For ScAl3O6 (P-3m1), we want the pressure that gives a static permittivity of 14.43 within 0.10. Calculations with PBE in VASP 6.6.1 settle this. Runs are possible only at the following settings: 0, 4, 8 and 12 GPa.

We start at 0 GPa and obtain 15.31. Starting from an extreme setting gave a value that is too high. That leaves settings on one side only, and the next run, with 4 GPa, gives 14.45. The result lies within the tolerance, and the search is done after two runs.